### Target lattice parameter c of TaSe2 (P6_3/mmc) and the corresponding pressure

A lattice parameter c of 12.29 Å, within 0.02 Å, was sought for TaSe2 (P6_3/mmc) by varying the pressure. All runs were performed with LDA in GPAW 26.7.0. Calculations can be performed only at the following settings: 0, 1, 2 and 4 GPa.

The first run, at 4 GPa, gave 12.10 Å. The result up to this point was too low. This, together with the fact that pressure usually shortens the lattice parameters, led to 1 GPa being calculated next, and 12.41 Å was obtained.

A straight line through the last two runs reaches the target at about 2.2 GPa. The nearest available setting, 2 GPa, gave 12.28 Å. This result is within the tolerance, so the search was concluded.

A complete list of the runs, arranged in order of execution, is given in the following table.

| pressure (GPa) | c (Å) |
|---|---|
| 4 | 12.10 |
| 1 | 12.41 |
| 2 | 12.28 |